## Finding a crystal with a given density of states near the Fermi level among crystals that contain aluminium

Among 13 crystals that contain aluminium, we looked for a crystal whose density of states near the Fermi level came to 0.53 states/eV per atom, to within 0.01 states/eV per atom, running PW91 in Elk 10.4.9 for one candidate at a time. All the crystal structures had been relaxed beforehand with PBE, and those were the structures the calculations used. What we knew going in was the mean atomic mass of each candidate, shown below.

| candidate | mean atomic mass (u) |
|---|---|
| Al3Rh (P4/mmm) | 46 |
| Al3Ag (P4/mmm) | 47 |
| AlAg (R-3m) | 67 |
| AlCuPt (half-Heusler) | 95 |
| AlNiCu (half-Heusler) | 50 |
| Zr2Al3Ga3 (P-4m2) | 59 |
| Zr2HfAl (Heusler) | 97 |
| Zr2Al3Tl3 (P-4m2) | 110 |
| Al3Cu (P4/mmm) | 36 |
| Zr2Al3Sn3 (P-4m2) | 77 |
| AlCo (CsCl type) | 43 |
| AlPtW6 (Pm-3) | 166 |
| Zr2Al3In3 (P-4m2) | 76 |

For crystals that contain aluminium, earlier results suggested that when the mean atomic mass was higher, the density of states near the Fermi level was mostly higher too. That steered the choice.

We picked AlAg to start with, and it came out at 0.34 states/eV per atom. To bring the value up, the next pick had a higher mean atomic mass. It was Zr2HfAl, whose mean atomic mass was 97 u, and the result was 1.40 states/eV per atom. A straight line through the last two results put the target at a mean atomic mass of about 72 u. Of the crystals left, Zr2Al3In3 came nearest, with 76 u, and it gave 0.52 states/eV per atom. That result met the target, and we were done after three runs.